**Tuning the band gap of ZnPb2F6 (I4/mmm) by changing the pressure**

The task was to find the pressure that brought the band gap of ZnPb2F6 (I4/mmm) to 3.76 eV, within 0.02 eV. Each run was an LDA calculation done in VASP 6.6.1. The structures used here came from an earlier relaxation with rVV10. We restricted ourselves to 0, 2.5, 5 and 7.5 GPa, because no calculations could be carried out at any other setting.

We began with a run at 0 GPa, which gave 3.38 eV. We had started at one end of the range, and the result there was already too low. Because no setting lay further out on that side, the search could only continue in the other direction. The next run used 5 GPa and returned 3.64 eV. A straight line through the last two runs reached the target at about 7.3 GPa. The nearest setting available was 7.5 GPa, which gave 3.75 eV. That result fell within the tolerance of the target, and we ended the search after three runs.